Calculations with r2SCANh in VASP 6.6.1 were run on 8 crystals of space group I4/mmm, one at a time, to find one whose band gap reached 4.630 eV within 0.100 eV. The calculations started from structures already relaxed with PBEsol. Candidates, with their mean atomic mass already known:

```
candidate	mean atomic mass (u)
Sr2TiBr2N2	58.7
Sr2SnO4	51.1
Sr2TiI2N2	72.1
Ba4ZrTiSn2O12	55.9
Ba2SrCaZr4O12	48.0
Ba4Zr2SnPbO12	62.5
Sr2ZrO4	47.2
Sr2TiO4	41.0
```

Guide for the choice: in earlier results for crystals of space group I4/mmm, those with a higher mean atomic mass mostly had a smaller band gap.

First candidate: Sr2TiI2N2. Its band gap came out as 0.982 eV.

To bring the value up toward the target, a lower mean atomic mass was tried: Sr2ZrO4, at 47.2 u, which gave 4.590 eV.

That matched the target of 4.630 eV within the tolerance, and the search among crystals stopped here.